We search 17 crystals of three elements for a mean nearest-neighbour distance of 1.84 Å within 0.05 Å. The mean nearest-neighbour distance of each candidate is calculated separately with r2SCAN in VASP 6.6.1.

The mean atomic mass is available for all candidates and appears in the following table.

| candidate | structure | mean atomic mass (u) |
|---|---|---|
| Ca2Cu6P5 | I4/mmm | 47.41 |
| YTlSe2 | I4/mcm | 112.81 |
| AlPO4 | P6_422 | 20.33 |
| Ti3NiSi4 | Pm | 39.33 |
| Zn2SiO4 | Cmmm | 31.83 |
| Sn3TeSe2 | P2/m | 106.95 |
| Cd2TeSe | P4/mmm | 107.85 |
| In6Sb5As | Cm | 114.39 |
| AuPd5C2 | C2 | 94.14 |
| MoSiC2 | P6_3mc | 37.01 |
| In2BSb3 | Imm2 | 100.95 |
| Sc2CdTe4 | I-4 | 101.82 |
| Ga2GeS | I-42d | 61.03 |
| ZnHg2Te3 | Imm2 | 141.56 |
| Sc2Ge2O7 | C2/c | 31.56 |
| HfV4Si3 | I4/mcm | 58.31 |
| W3Mo5N8 | C2/m | 71.46 |

Among crystals of three elements, a higher mean atomic mass mostly goes with a larger mean nearest-neighbour distance. This is known from earlier results. We use it to choose the next candidate.

For In6Sb5As, the first candidate, the mean nearest-neighbour distance is 2.78 Å.

Too high a result calls for a lower mean atomic mass. The candidate MoSiC2, at 37.01 u, gives 1.93 Å.

A straight line through the last two results puts the target at a mean atomic mass of about 28.82 u. Of the remaining candidates, Sc2Ge2O7 comes nearest, with 31.56 u. It gives 1.81 Å.

This value is within the tolerance. The search ends with this crystal, after three runs.